There are 9 candidates, all crystals that contain aluminium. The goal is a formation energy of -0.277 eV/atom, with a tolerance of 0.050 eV/atom. Calculations use PET-OMAD-S in UPET, one crystal at a time.

Earlier calculations give the mean nearest-neighbour distance of each candidate:

```
candidate    structure  mean nearest-neighbour distance (Å)
Al3In         P6_3/mmc                                 2.89
Al3Ga5As5P3       P3m1                                 2.41
Al2Ga3Sb3P2        R3m                                 2.48
Al3In2P5           R3m                                 2.41
Al5W              R-3c                                 2.70
MgAl7             R-3m                                 2.84
ScAl2N3             Cm                                 1.92
YAl6GaN8            Pm                                 1.91
Al2AsP            R-3m                                 2.54
```

Earlier results for crystals that contain aluminium show a trend. Those with a larger mean nearest-neighbour distance mostly have a higher formation energy. This guides the choice. The opening candidate, Al3In, yields 0.147 eV/atom. The result exceeds the target. So the search moves to a smaller mean nearest-neighbour distance, picking Al5W (2.70 Å). The result is -0.145 eV/atom. By a linear estimate, the target lies near a mean nearest-neighbour distance of 2.61 Å. The next candidate is Al2AsP (2.54 Å), the closest left. It gives -0.302 eV/atom. This is the crystal sought. The search ends after three runs.